Which biaxial strain in the (001) plane brings the in-plane stress of MgZnW2O8 (P2) to 2.03 GPa, give or take 0.40 GPa? The calculations below, done with MACE-MPA-0 in MACE, settle it. Keep in mind that calculations could only be done for -2, -1, +1 and +2 %.

I began at -2 % and got -5.09 GPa.
Here the physics helps: more stretching needs more tensile stress. With the current value too low, the search moves to -1 %, giving -2.38 GPa.
From a linear estimate through the last two runs, the target should be near +0.6 %. The closest available setting, +1 %, gives 2.07 GPa.
That matches 2.03 GPa within tolerance, so the search is done.